The target is a minimum direct gap of 2.083 eV, with a tolerance of 0.100 eV, and the candidates are 10 crystals that contain oxygen. Their minimum direct gap is calculated individually with PBE+D3(BJ) in VASP. For each candidate, the table below gives the formation energy obtained in previous calculations.

```json
[
  {"candidate": "LaBiO3", "structure": "Pmm2", "formation energy (eV/atom)": -2.2504},
  {"candidate": "TiBeBi2O6", "structure": "P4mm", "formation energy (eV/atom)": -2.0178},
  {"candidate": "HfSb2H2O6", "structure": "P-3m1", "formation energy (eV/atom)": -1.4172},
  {"candidate": "TiZnO3", "structure": "C2/m", "formation energy (eV/atom)": -2.3106},
  {"candidate": "ZnSnO2", "structure": "I4mm", "formation energy (eV/atom)": -1.3296},
  {"candidate": "NbCuSe2O7", "structure": "Cmcm", "formation energy (eV/atom)": -1.2674},
  {"candidate": "KYTaBiO6", "structure": "P4mm", "formation energy (eV/atom)": -2.4331},
  {"candidate": "Cu2BiSbO4", "structure": "P2_1/m", "formation energy (eV/atom)": -0.7645},
  {"candidate": "MgZnSn2O4", "structure": "P4/nmm", "formation energy (eV/atom)": -1.5484},
  {"candidate": "LiLaSO", "structure": "P4/nmm", "formation energy (eV/atom)": -2.6166}
]
```

Within crystals that contain oxygen, those with a higher formation energy have in earlier results mostly shown a smaller minimum direct gap. The next candidate is chosen with this in mind. The first calculation, for ZnSnO2, yields a minimum direct gap of 1.266 eV. The result falls short of the target. The next candidate is therefore TiBeBi2O6, whose formation energy is lower at -2.0178 eV/atom. Its result is 2.304 eV. This is too high, so a crystal with a higher formation energy is taken next: MgZnSn2O4, with a formation energy of -1.5484 eV/atom. It gives 1.575 eV. No match was found. The formation energy of the wanted crystal should fall between -2.0178 eV/atom and -1.5484 eV/atom, judging by the results so far and the guiding rule, and no candidate left untried lies in that interval. Among the crystals computed in three runs, TiBeBi2O6 came closest, with 2.304 eV.